Which of 9 single layers reaches an ionisation energy of 8.338 eV, within 0.100 eV? rSCAN calculations in GPAW test one candidate at a time. Before these calculations, the crystal structures had been relaxed with PBE.

Earlier calculations already provide the band gaps of the candidates, shown here:

```
candidate   band gap (eV)
NbVS4               0.252
Ga6Te2Se3S          1.997
Sb2Se3              0.959
Bi2Se3              1.393
MgCdCl4             4.769
NbIrS4              0.309
HfSnS4              0.655
As2Se3              0.861
ZnCdCl4             4.641
```

Among single layers, those whose band gap is larger have mostly shown a higher ionisation energy in earlier results. The search uses this as a guide.

NbVS4 comes first. Its ionisation energy is 6.225 eV. The result is too low. Next comes ZnCdCl4, whose band gap is larger (4.641 eV). It gives 8.344 eV. The result meets the target of 8.338 eV, which ends the search with this crystal.